## Selecting by formation energy among crystals of space group R-3

My question here is which of 13 crystals of space group R-3 reaches a formation energy of -0.48 eV/atom, with a tolerance of 0.10 eV/atom. I answered it by calculating candidates one after another with LDA in the unnamed code. The table below gives the volume per atom for each candidate, as obtained in earlier calculations.

```
candidate	volume per atom (Å³)
TeSeO6	10.229
Cr2Se3	17.460
PdPt3Se8	18.855
WTeO6	11.851
ScGaO3	10.286
Cr2S3	14.827
ScInO3	11.775
TeSO6	9.271
ScAlO3	9.720
PdPt3Te8	23.323
MgSiO3	8.564
Cr2Te3	21.884
YScO3	12.469
```

My choice is guided by earlier results for crystals of space group R-3, in which those with a larger volume per atom mostly also show a higher formation energy. A first calculation, for TeSeO6, gives -0.84 eV/atom. The result is below the target. Moving to a larger volume per atom, I took ScInO3, at 11.775 Å³, which gives -2.86 eV/atom. The result for ScInO3 does not follow the rule of thumb and lies further from the target. The volume per atom is therefore not the only factor, and I continue. As the value is too low, I went on to PdPt3Se8, whose volume per atom of 18.855 Å³ is larger. The calculation gives -0.27 eV/atom. A linear estimate from the last two results places the target near a volume per atom of 18.281 Å³. The closest remaining candidate is Cr2Se3 (17.460 Å³), which gives -0.42 eV/atom. This is the crystal I was looking for, so the search ends here, after four runs.